### Candidate search by mean nearest-neighbour distance across crystals that contain zirconium

Target: a mean nearest-neighbour distance of 2.8519 Å, within 0.0300 Å, among 11 crystals that contain zirconium. Each candidate is calculated in turn with PBEsol in GPAW 26.7.0.

Already available for all candidates is the mean atomic mass, shown below.

| candidate | structure | mean atomic mass (u) |
|---|---|---|
| ZrS | NiAs type | 61.6 |
| ZrTaSiGe | Pmm2 | 93.2 |
| Zr3Hg | Pm-3n | 118.6 |
| ZrGe2N4 | R3m | 41.8 |
| Zr3Hf3C2N2 | R3 | 86.1 |
| ZrTiSn2O6 | I4mm | 47.3 |
| CaZr4O8 | R-3m | 41.0 |
| Zr3W2Si3 | P6_3/mcm | 90.7 |
| ZrFe6Ge6 | P6/mmm | 66.3 |
| ZrHf3O8 | I-42m | 62.9 |
| ZrHf3N4 | I4/mmm | 85.3 |

As earlier results for crystals that contain zirconium show, a higher mean atomic mass usually means a larger mean nearest-neighbour distance. Candidates are chosen with this in mind. The first candidate is ZrFe6Ge6, and its mean nearest-neighbour distance comes out as 2.4835 Å. With the result too low, the search moves to ZrTaSiGe, whose mean atomic mass is 93.2 u, a higher value. It yields 2.6528 Å. That is too low, so a crystal with a higher mean atomic mass is next: Zr3Hg, with a mean atomic mass of 118.6 u. It gives 2.8398 Å. The crystal meets the requirement, so no further candidates are checked. Total: three runs.